Among 10 crystals that contain hydrogen, one is sought whose effective electron mass equals 0.73 mₑ to within 0.02 mₑ. Candidates are calculated in turn with GLLB-SC, using GPAW 26.7.0. All structures used here were first relaxed with PBEsol.

Listed below is the band gap of each candidate, as found in earlier calculations.

```
candidate      structure  band gap (eV)
Ba2HF3               R3m          8.349
Mg3SbH3            Pm-3m          3.699
Ca3Ga3Ge2SnH3         R3          0.987
LiH2N                I-4          6.377
CaH2                Pnma          5.765
Mg3CdH6F2           Amm2          5.299
Sr2H2BrCl           P4mm          6.989
BaAlSiH             P3m1          1.625
RbCdH2I3O             Cc          4.433
AgHS              Pmc2_1          2.124
```

Earlier results for crystals that contain hydrogen show that those with a larger band gap mostly have a larger effective electron mass. This guides the choice of candidates.

1. The search begins with Ba2HF3. Its effective electron mass is calculated to be 1.42 mₑ.
2. A smaller band gap is called for, as the last value was too high. For Mg3SbH3, with a band gap of 3.699 eV, the calculation gives 0.31 mₑ.
3. Drawing a straight line through the last two points, one expects the target at a band gap of roughly 5.458 eV. Mg3CdH6F2, with 5.299 eV, lies nearest to this and yields 0.63 mₑ.
4. A straight line through the last two results places the target at a band gap of about 5.799 eV. Of the remaining candidates, CaH2 comes nearest (5.765 eV), and it gives 0.73 mₑ.

This crystal is the one sought, and the search concludes after four runs.